The biaxial strain in the (001) plane is sought at which the volume per atom of Sc2HfGeO7 (Cm) reaches 13.37 Å³, within 0.02 Å³. This is answered by calculations with r2SCAN in VASP. The runs are limited to -1, 0, +1 and +2 %.

The search is started at 0 %. The result is 13.52 Å³. -1 % is chosen next. The reason is that the current value is too high and stretching a crystal usually gives it more volume. The run at -1 % gives 13.37 Å³. The target of 13.37 Å³ is therefore reached within the tolerance. The search stops here.